Adjustment of biaxial strain in the (001) plane to reach the required volume per atom of SiGe (Cm)

Target: a volume per atom of 22.15 Å³ for SiGe (Cm), tolerance 0.05 Å³. Variable: biaxial strain in the (001) plane. Calculations: PBEsol in GPAW. Only the settings 0, +1.2, +2.4 and +3.6 % can be run.

A first calculation at +3.6 % returns 22.50 Å³. Stretching a crystal usually gives it more volume. With the value too high, this points to +1.2 % as the next setting. Result: 21.80 Å³. A straight line through the last two runs reaches the target at about +2.4 %. The nearest available setting is +2.4 %, which gives 22.16 Å³. This satisfies the tolerance, so no further runs are needed. Total: three runs.